Searching over strain along [001] under uniaxial stress for a target density in Fe2CoPt (Amm2)

Here we search for one setting. What strain along [001] under uniaxial stress brings the density of Fe2CoPt (Amm2) to 11.897 g/cm³? We accept any result within 0.007 g/cm³. The runs use the unnamed code with PBE. The answer must come from the settings we can actually run. Those are -1.5, 0, +1.5 and +3 %, and only those.

First try: −1.5 %. This gives 11.935 g/cm³.

Physics tells us that stretching a crystal usually lowers its density. The value is too high, so we step to 0 %. The result is 11.896 g/cm³.

This is close enough to the target of 11.897 g/cm³. We stop here.